The aim was a Poisson's ratio of 0.167 for BSb (zinc blende), within 0.001, by adjusting the share of Sb replaced by As. All runs were PBEsol calculations in Quantum ESPRESSO. Bear in mind that the only settings available for runs are 0, 25, 50, 75 and 100 %.

I started at 75 %, which gave 0.161. Too low, then, though from one point there's no telling which way to go. I therefore did a second run at 50 %, which came out at 0.167. That falls within the tolerance, so no further runs were needed.